Problem: at which biaxial strain in the (001) plane does the band gap of Sn4TeSe2S5 (Cm) reach 0.38 eV, within 0.01 eV? Calculations with r2SCAN in VASP answer this. Only the following settings are available: 0, +0.75, +1.5 and +2.25 %.

Starting at 0 %, the result is 0.31 eV. Result of the first run: too low, at an extreme setting. That leaves the settings on one side only. Next: +1.5 %, which gives 0.44 eV. By a linear estimate from the last two runs, the target lies near +0.81 %. The closest setting available, +0.75 %, gives 0.38 eV. This meets the target: +0.75 % gives 0.38 eV, after three runs.